We search 13 films with (010) faces for an electron affinity of 2.2 eV, within 0.1 eV, calculating one candidate at a time with PBEsol in SIESTA.

The next table collects the mean nearest-neighbour distance for each candidate, as found in earlier calculations.

```
candidate     crystal structure                     film  mean nearest-neighbour distance (Å)
SiSnSO3(010)                  –    9 Å, S at the surface                                 1.85
MgZn3O4(010)               Amm2                    7.8 Å                                 1.90
PbF2(010)                  Pnma                    7.7 Å                                 2.38
CsSO2F(010)                Pnma                    9.5 Å                                 1.86
HfO2(010)                P2_1/c                    7.7 Å                                 2.00
ZrHfO4(010)              P2_1/c                    9.8 Å                                 2.00
NaInI2(010)                   –  12 Å, Na at the surface                                 3.18
ZrO2(010)                  Pnma                    4.0 Å                                 1.96
Nb2O5(010)                 Pmmn                   13.0 Å                                 1.88
PbSO3(010)               P2_1/m                    5.3 Å                                 1.74
SiSe2O6(010)             P2_1/c                    6.5 Å                                 1.80
CaF2(010)                Pmc2_1                    4.2 Å                                 2.18
Zn2NCl(010)              Pna2_1                   10.9 Å                                 1.99
```

Earlier results for films with (010) faces show that those with a larger mean nearest-neighbour distance mostly have a smaller electron affinity. We use this to guide the choice.

Our first choice, CsSO2F(010), yields 2.6 eV.

Too high. A larger mean nearest-neighbour distance should help, so we try Zn2NCl(010) (1.99 Å) and get 3.8 eV.

Contrary to the rule of thumb, Zn2NCl(010) takes us further from the target. Clearly, the mean nearest-neighbour distance is not all that counts. Since the value lies above the target, we move to a larger mean nearest-neighbour distance and take PbF2(010), at 2.38 Å. It yields 2.2 eV.

With this crystal the search is complete after three runs, since it is the one we are looking for.